Which of the crystals that contain aluminium meets a target bulk modulus

Among 16 crystals that contain aluminium, one with a bulk modulus of 39.30 GPa, within 6.00 GPa, is sought. Each candidate gets a separate PET-OMAD-S calculation in UPET.

From earlier calculations, the candidates have the following mean nearest-neighbour distances:

```json
[
  {"candidate": "AlGaIn4As2P4", "structure": "Cm", "mean nearest-neighbour distance (Å)": 2.4538},
  {"candidate": "Al4GaIn5As6P4", "structure": "Pm", "mean nearest-neighbour distance (Å)": 2.4528},
  {"candidate": "ScAl2BiN4", "structure": "R-3m", "mean nearest-neighbour distance (Å)": 2.1590},
  {"candidate": "Al6PN5", "structure": "P31m", "mean nearest-neighbour distance (Å)": 1.9314},
  {"candidate": "AlIn4Sb5", "structure": "I-4m2", "mean nearest-neighbour distance (Å)": 2.7773},
  {"candidate": "Al2GaAs3", "structure": "P3m1", "mean nearest-neighbour distance (Å)": 2.4560},
  {"candidate": "Zr4Al2CN", "structure": "P-3m1", "mean nearest-neighbour distance (Å)": 2.4404},
  {"candidate": "GaAl3As4", "structure": "I-42m", "mean nearest-neighbour distance (Å)": 2.4580},
  {"candidate": "Al2InBi2As", "structure": "Cm", "mean nearest-neighbour distance (Å)": 2.5986},
  {"candidate": "Al3BAs4", "structure": "P-43m", "mean nearest-neighbour distance (Å)": 2.2610},
  {"candidate": "Ga3AlN4", "structure": "P3m1", "mean nearest-neighbour distance (Å)": 1.9253},
  {"candidate": "AlGa2As2P", "structure": "Cm", "mean nearest-neighbour distance (Å)": 2.3910},
  {"candidate": "Ti3Ta2Al11", "structure": "P4mm", "mean nearest-neighbour distance (Å)": 2.7479},
  {"candidate": "TiNb2Al9", "structure": "C2/m", "mean nearest-neighbour distance (Å)": 2.6958},
  {"candidate": "AlCu2Ag2", "structure": "I4mm", "mean nearest-neighbour distance (Å)": 2.5697},
  {"candidate": "AlIn5As3P3", "structure": "Cm", "mean nearest-neighbour distance (Å)": 2.5031}
]
```

For crystals that contain aluminium, earlier results show mean nearest-neighbour distance and bulk modulus mostly moving in opposite directions. A larger mean nearest-neighbour distance therefore points to a lower bulk modulus.

The first candidate is AlCu2Ag2, with a bulk modulus of 121.06 GPa. Since the result lies above the target, AlIn4Sb5 comes next, with a larger mean nearest-neighbour distance of 2.7773 Å. Its value is 43.26 GPa. This crystal is the one sought, and the search ends.